The target is a lattice parameter a of 5.846 Å ± 0.010 Å for SiGe (zinc blende). The share of Si replaced by Ta is varied, and each setting is evaluated with PET-OMat-S in UPET 0.3.1. Calculations are available only at 0, 25, 75 and 100 %.

The search was started at 25 %, where a value of 5.710 Å was obtained. The value falls short of the target, and with a single point the direction of change is unknown. A second calculation at 75 % gave 5.814 Å. A straight line through the last two runs reaches the target at about 90 %. The nearest available setting, 100 %, gave 5.843 Å. The target of 5.846 Å is thereby met within the tolerance, and the search was stopped.